This search looked for the strain along [0001] under uniaxial stress that brought the minimum direct gap of YAl3O6 (R3) to 5.15 eV, within 0.01 eV, using PBEsol calculations in the unnamed code. The calculations could be set up only at the following settings: 0, +0.75, +1.5 and +2.25 %.

The search began at 0 %, which gave 5.00 eV. Starting from an extreme setting gave a value that was too low. With every remaining setting on one side, +0.75 % was tried next, and the result was 5.06 eV.

This moved toward the target without reaching it, so the search continued in the same direction to +1.5 %, which gave 5.11 eV. A linear estimate from the last two runs put the target at about +2.10 %, so the next run was at +2.25 %, the closest setting available. It gave 5.15 eV. The result matched the target of 5.15 eV within the tolerance, and no further runs were made.

The table below gives the full list of runs described above, ordered as they were made.

| strain (%) | minimum direct gap (eV) |
|---|---|
| 0 | 5.00 |
| 0.75 | 5.06 |
| 1.5 | 5.11 |
| 2.25 | 5.15 |